**Finding a given minimum direct gap among crystals of space group P-6m2**

The task is to find, among 11 crystals of space group P-6m2, one with a minimum direct gap of 3.469 eV, within 0.100 eV. Candidates are calculated one by one with HSE06 in VASP. Before these calculations, the structures had been relaxed with PBE.

The following table gives the mean atomic mass, known in advance, for all candidates:

| candidate | mean atomic mass (u) |
|---|---|
| Ba6GeTeN2 | 105.22 |
| KCaCO3F | 22.60 |
| SnSiO4 | 35.13 |
| Y2MgS4 | 47.19 |
| Y2MgSe4 | 74.00 |
| BaLa3Sb3S | 118.93 |
| Be2InN2Cl | 32.72 |
| Sc2BeP2Se | 39.97 |
| MgSc2SiO6 | 23.83 |
| Y2MgTe4 | 101.79 |
| AlGaIn2O6 | 42.23 |

For crystals of space group P-6m2, mean atomic mass and minimum direct gap mostly move in opposite directions in earlier results. A higher mean atomic mass thus points to a smaller minimum direct gap. This rule is limited to crystals of space group P-6m2.

First comes SnSiO4. The calculated minimum direct gap is 4.432 eV. The result is above the target, so we pick a crystal with a higher mean atomic mass. This is AlGaIn2O6, with 42.23 u. It yields 3.530 eV. Its result meets the target of 3.469 eV. This crystal is the answer.